I wanted to find the pressure at which LaLuO3 (P3m1) has a lattice parameter a of 3.693 Å, give or take 0.004 Å, and used PBE+D3(BJ) in Quantum ESPRESSO to get there. I can only run the calculations at 0, 4, 8 and 16 GPa, so the answer has to come from one of those settings.

I started at 0 GPa and got 3.735 Å.

The current value is too high. I went to 4 GPa because pressure usually shortens the lattice parameters, and that run returned 3.712 Å.

Linearly, the last two runs point to about 7.3 GPa. I used 8 GPa, the nearest available setting, which comes out at 3.692 Å.

This is close enough to 3.693 Å, so no further runs were needed.